This section searches 14 crystals that contain zirconium for a formation energy of -1.4371 eV/atom within 0.1000 eV/atom, calculating one candidate at a time with MACE-MPA-0 in MACE 0.3.16. Values of the volume per atom are available for every candidate from prior calculations. They are given in the table.

```
candidate,volume per atom (Å³)
Zr2SiSnO8 (I-4m2),12.630
Zr2Ag (I4/mmm),21.487
Zr2Cd (I4/mmm),22.532
ZrTiTa2O8 (Pmm2),10.884
ZrTi3V2N6 (Pmm2),9.782
Zr2Mo2CN (I-4m2),14.084
ZrGe3O8 (P2/m),10.597
Zr4AlCdC2 (P-6m2),17.914
ZrHfS4 (Pc),20.222
SrCaZrHfO6 (I-4),13.777
ZrHfC2 (P4/mmm),12.895
BaZrAu2Se4 (Imm2),31.679
Zr5As3C2 (R-3m),17.161
Zr2SiGeS8 (Pmmm),21.456
```

In earlier results for crystals that contain zirconium, the volume per atom and the formation energy mostly rise together, a larger volume per atom corresponding to a higher formation energy. This trend directs the search.

The search begins with BaZrAu2Se4. Its formation energy is -0.7857 eV/atom. Too high a result calls for a smaller volume per atom. The candidate Zr2Cd, at 22.532 Å³, gives -0.1281 eV/atom. Contrary to expectation, the calculation for Zr2Cd moves the result away from the target. The volume per atom is therefore not decisive by itself. The search is continued. Since the value is too high, the search moves to a smaller volume per atom and takes Zr2Mo2CN (14.084 Å³), which yields -0.4654 eV/atom. Being above the target, the result points to a crystal with a smaller volume per atom. For ZrTi3V2N6, with 9.782 Å³, the calculation gives -1.4838 eV/atom. This crystal is therefore the one sought, and the search ends.